### Finding a crystal with a required formation energy among crystals that contain barium

We wish to identify which of 12 crystals that contain barium comes within 0.080 eV/atom of a formation energy of -0.776 eV/atom. Each candidate is calculated separately in SevenNet 0.13.0 with SevenNet-0.

The following table lists the known mean atomic mass of each crystal.

| candidate | structure | mean atomic mass (u) |
|---|---|---|
| BaZrRuPbO6 | P4mm | 63.3 |
| BaO2 | I4/mmm | 56.4 |
| BaPd2As2 | I4/mmm | 100.0 |
| Ba3SiS | Pm-3m | 94.4 |
| Ba2SO | P4/mmm | 80.7 |
| Ba8ZrHfO12 | R-3 | 70.9 |
| Ba2CuS3 | P-6 | 72.4 |
| BaCrSb2 | I4/mmm | 108.2 |
| Ba2LiAlO4 | P4/mmm | 46.6 |
| KBa4P3O | I4/mcm | 77.5 |
| BaSrO4 | C2/m | 48.2 |
| Ba4Zr2SnPbO12 | I4/mmm | 62.5 |

Earlier results for crystals that contain barium show that those with a higher mean atomic mass mostly have a higher formation energy. We use this trend to guide our choice. For the first run we choose Ba2LiAlO4, and obtain -2.463 eV/atom. The result falls short of the target. Following the rule of thumb, we move to a higher mean atomic mass and calculate Ba2SO, whose mean atomic mass is 80.7 u. The result is -2.167 eV/atom. Since the value is too low, the next candidate should have a higher mean atomic mass. We take BaCrSb2 (108.2 u) and find -0.464 eV/atom. Assuming a straight line through the two most recent points, the target should correspond to a mean atomic mass of about 103.2 u. We therefore calculate BaPd2As2, whose mean atomic mass of 100.0 u is closest, and obtain -0.791 eV/atom. This is the crystal we were looking for, and the search ends here after four runs.